Screening of crystals of space group Imm2 for a given effective electron mass

This search aims to identify, among 13 crystals of space group Imm2, one whose effective electron mass equals 0.417 mₑ within 0.030 mₑ. The effective electron mass of each candidate is computed individually with PBE in VASP 6.6.1. The following table gives, for each candidate, the band gap taken from earlier calculations.

<table>
<tr><th>candidate</th><th>band gap (eV)</th></tr>
<tr><td>ZrAl2PbO6</td><td>2.423</td></tr>
<tr><td>Sc2GaIn2Sb5</td><td>0.499</td></tr>
<tr><td>Al4GaAs5</td><td>1.364</td></tr>
<tr><td>Al4InSb5</td><td>0.795</td></tr>
<tr><td>B3PN2</td><td>0.722</td></tr>
<tr><td>ScTa2GaO8</td><td>2.385</td></tr>
<tr><td>Mg7Te2Se2S3</td><td>1.863</td></tr>
<tr><td>Zn3Sn2O5</td><td>0.977</td></tr>
<tr><td>Li3SiC2</td><td>1.095</td></tr>
<tr><td>Zn3Te2Se</td><td>0.918</td></tr>
<tr><td>BaMgMnO3</td><td>1.036</td></tr>
<tr><td>Al2InSbAs2</td><td>0.307</td></tr>
<tr><td>Si2N2O</td><td>4.694</td></tr>
</table>

The choice of the next candidate is guided by earlier results for crystals of space group Imm2, in which a larger band gap is mostly accompanied by a larger effective electron mass. The first calculation concerns ZrAl2PbO6. Its effective electron mass comes out at 1.125 mₑ. This is above the target, so a crystal with a smaller band gap is taken next. The choice is Al2InSbAs2, whose band gap is 0.307 eV, and it gives 0.042 mₑ. Joining the last two results by a straight line places the target near a band gap of 1.040 eV. Among the candidates left, BaMgMnO3 (1.036 eV) is the closest, and its calculation yields 0.431 mₑ. With this result inside the tolerance, the search identifies this crystal as the one sought.